# Working out the biaxial strain in the (001) plane needed for a given in-plane stress in LaTiO3 (cubic perovskite)

What we set out to find was the biaxial strain in the (001) plane that brought the in-plane stress of LaTiO3 (cubic perovskite) to -4.07 GPa within 0.90 GPa, using PBEsol calculations in Quantum ESPRESSO. Only the settings -2.4, -1.2, +1.2 and +2.4 % are admissible for the calculations.

We started at +1.2 % and got 4.06 GPa. Since more stretching needs more tensile stress, and our value was too high, we went to -2.4 % next. It came out at -10.18 GPa. A straight line through the last two runs reached the target at about -0.9 %. The nearest setting available was -1.2 %, and it gave -4.60 GPa. This result was close enough to the target of -4.07 GPa, and the search ended after three runs.